The strain along [111] under uniaxial stress is adjusted until the static permittivity of MgSe (rock salt) lies within 0.1 of 16.4. Each run uses PBEsol as implemented in VASP. Runs could be carried out at -4.5, -3, -1.5 and 0 % and at no other setting.

The first run, at 0 %, gives 17.2.

The first run was made at an extreme setting. Its result was too high. This left only the settings on one side as candidates. The next choice was -3 %, which gave 16.4. The target was 16.4, and this result lies within the tolerance. The search therefore ends.